Which of the 9 crystals of four elements has a net spin moment per atom of 0.5 μB, to within 0.1 μB? Calculations with PBEsol in Quantum ESPRESSO answer this, taking one candidate at a time.

Known mean nearest-neighbour distance of the candidates (earlier calculations):

<table>
<tr><th>candidate</th><th>structure</th><th>mean nearest-neighbour distance (Å)</th></tr>
<tr><td>Fe3CoCuPd</td><td>Amm2</td><td>2.488</td></tr>
<tr><td>FeCu2GeS4</td><td>I-42m</td><td>2.255</td></tr>
<tr><td>HfV2SiO8</td><td>I-4</td><td>1.783</td></tr>
<tr><td>Sr2LiRuO6</td><td>I4/m</td><td>2.030</td></tr>
<tr><td>Sr2NiWO6</td><td>P4/mcc</td><td>2.065</td></tr>
<tr><td>ZnCoSO</td><td>P3m1</td><td>2.039</td></tr>
<tr><td>CrRu2WN4</td><td>P3m1</td><td>2.032</td></tr>
<tr><td>HfTiV2O8</td><td>C222</td><td>1.916</td></tr>
<tr><td>Mn6Fe3Si2Ge</td><td>P-3m1</td><td>2.387</td></tr>
</table>

Earlier results for crystals of four elements show that those with a larger mean nearest-neighbour distance mostly have a larger net spin moment per atom. This guides the choice of the next candidate. Calculation begins with Sr2LiRuO6, which gives 0.0 μB. The result falls short of the target. The next candidate has a larger mean nearest-neighbour distance: FeCu2GeS4 (2.255 Å), giving 0.5 μB. With this result the crystal matches the target of 0.5 μB within the tolerance, and the search stops.